**Screening crystals that contain selenium for a target longitudinal speed of sound**

Which of 11 crystals that contain selenium has a longitudinal speed of sound of 3.869 km/s, to within 0.070 km/s? We calculate the longitudinal speed of sound for one candidate at a time, using Stillinger-Weber in LAMMPS.

The following table gives the mean atomic mass of each candidate. These values are already known.

| candidate | structure | mean atomic mass (u) |
|---|---|---|
| Cd2Hg2SeS3 | P3m1 | 100.14 |
| Hg6Te4SeS | C222 | 152.08 |
| Zn5CdTe3Se3 | P3m1 | 88.25 |
| Cd3HgTeSe3 | P3m1 | 112.79 |
| Zn4HgTeSe4 | Imm2 | 90.56 |
| Zn5TeSe4 | R3m | 77.04 |
| Hg8Te6SeS | Pmm2 | 155.08 |
| Cd3SeS2 | P3m1 | 80.05 |
| Zn3CdTe2Se2 | Cmm2 | 90.21 |
| Cd6TeSe5 | P3m1 | 99.74 |
| ZnSe | wurtzite | 72.18 |

A helpful pattern from earlier results on crystals that contain selenium is that a higher mean atomic mass usually comes with a lower longitudinal speed of sound. We follow it when choosing.

First, Cd3SeS2: the calculation gives 4.590 km/s.

The result is above the target, so the next candidate should have a higher mean atomic mass. We choose Cd3HgTeSe3, with 112.79 u, and get 3.560 km/s.

If we draw a straight line through the last two results, the target falls at a mean atomic mass of roughly 102.97 u. The closest remaining candidate is Cd2Hg2SeS3 (100.14 u), which gives 3.933 km/s.

That is close enough to the target of 3.869 km/s, so the search ends with this crystal.